**Adjusting pressure to reach a chosen band gap in GaInSeS (P3m1)**

This search looks for the pressure at which GaInSeS (P3m1) reaches a band gap of 0.754 eV, within 0.010 eV. I ran the calculations with PBE+D3(BJ) in CP2K. The available settings are limited to 0, 1, 3 and 4 GPa, and I have no runs at any other value.

The first run, at 0 GPa, gave 0.536 eV.
I started at the end of the available range and got a value that was too low. That leaves only the settings on one side, and I continued with 3 GPa, which gave 0.682 eV.
A straight line through the last two runs reaches the target at about 4.5 GPa. The nearest available setting is 4 GPa, which gave 0.754 eV.
The result lies within the tolerance of the target, so no further runs are needed.